BaAsF (Cmcm): finding the biaxial strain in the (001) plane that gives the wanted density

I looked for the biaxial strain in the (001) plane that gives BaAsF (Cmcm) a density of 5.43 g/cm³, allowing 0.02 g/cm³ either way. The calculations use r2SCAN in the unnamed code. The available runs cover -2, -1, 0, +1 and +2 % and nothing in between.

I start at 0 % and get 5.33 g/cm³. At this point the value was too low, and it is known that stretching a crystal usually lowers its density. Following that, I tried −2 %, which gave 5.50 g/cm³. A linear estimate gives about −1.2 %. The nearest available setting is −1 %, and there the value is 5.42 g/cm³. This lies close enough to the target of 5.43 g/cm³, and I stopped after three runs.